Finding a crystal with a target work function among films that contain antimony

This section identifies a crystal among 13 films that contain antimony whose work function equals 5.476 eV within 0.040 eV. Each candidate is calculated in turn with LDA in VASP. For each candidate, the mean nearest-neighbour distance is known from earlier calculations, as the following table shows.

```
candidate,crystal structure,film,mean nearest-neighbour distance (Å)
Ga2SbN(110),–,"9 Å, N at the surface",2.1677
ScNbCo2Sb2(11-20),R3m,6.3 Å,2.4575
MnSiSb2(11-20),P3m1,4.0 Å,2.6340
SbAs(11-20),R3m,4.0 Å,2.6786
Li2TaSbN4(010),C2/m,6.1 Å,1.9897
RhSb3(110),Im-3,3.3 Å,2.4797
CoAgSb2(10-10),P-3m1,7.0 Å,2.5281
InSb(010),Pmmn,8.8 Å,2.9706
B3SbAsP(11-20),P3m1,5.1 Å,1.9896
AlGaSbAs(11-20),R3m,6.2 Å,2.4789
In3SbAs2(010),–,"9 Å, As at the surface",2.8261
Ga2SbP(11-20),R3m,6.1 Å,2.4018
Al9Co5Sb6(111),–,"11 Å, Sb at the surface",2.5295
```

The choice of candidates follows a trend seen in earlier results for films that contain antimony. In these, a larger mean nearest-neighbour distance usually comes with a smaller work function.

Our first calculation, for CoAgSb2(10-10), gives 4.776 eV.

To bring the value up, we move to Ga2SbN(110), which has a smaller mean nearest-neighbour distance (2.1677 Å). Its result is 5.008 eV.

Since the result is too low, the next candidate has a smaller mean nearest-neighbour distance. B3SbAsP(11-20) (1.9896 Å) gives 5.689 eV.

From a straight line through the two most recent results, the target corresponds to a mean nearest-neighbour distance of about 2.0453 Å. The closest remaining crystal is Li2TaSbN4(010) (1.9897 Å), with a result of 5.463 eV.

This crystal is therefore the one we look for, and the search ends.